# Finding the strain along [010] under uniaxial stress that gives TiB (Pnma) a chosen volume per atom

For TiB (Pnma), we search for the strain along [010] under uniaxial stress that brings the volume per atom to 10.569 Å³, allowing a deviation of 0.008 Å³. All runs use r2SCAN in VASP 6.6.1. Only the following settings are available for runs: -1.5, -1, -0.5 and 0 %.

The first run, at 0 %, gives 10.627 Å³. Here stretching a crystal usually gives it more volume. With the value so far too high, that places the next run at −0.5 %, and the result there is 10.588 Å³.

The change was in the right direction but too small. Going further, to −1 %, we find 10.549 Å³. The available settings −1 % and −0.5 % are neighbours, and the target of 10.569 Å³ lies between their results, yet neither result is within the tolerance. The closest of the two is −0.5 %, with 10.588 Å³. A straight line between the two results reaches the target at about −0.74 %.